The target is an elastic constant C12 of 17.6 GPa for V2Te3 (R-3), within 1.0 GPa, and the setting to be found is the share of V replaced by Cr. All runs use PET-OMat-S in UPET. Runs are possible at 25, 50, 75 and 100 % and at no other setting.

We start at 50 %, which gives 41.8 GPa. Since the result is too high and the direction is not known from a single run, we try 100 %. This gives 17.0 GPa. With this result inside the tolerance, the search for 17.6 GPa is complete after two runs.